### Finding the biaxial strain in the (0001) plane that gives Nb2WC3 (P-3m1) a chosen in-plane stress

The aim is to find the biaxial strain in the (0001) plane at which Nb2WC3 (P-3m1) has an in-plane stress of 7.0 GPa, within 0.8 GPa. Method: PET-OMAD-S in UPET. The available settings are -2, -1, +1 and +2 %, and no others can be run.

At −1 % the result is −3.8 GPa.

So far the result is too low. Because more stretching needs more tensile stress, the search moves to +2 %, which gives 7.5 GPa.

Close enough to the target. Search finished after two runs.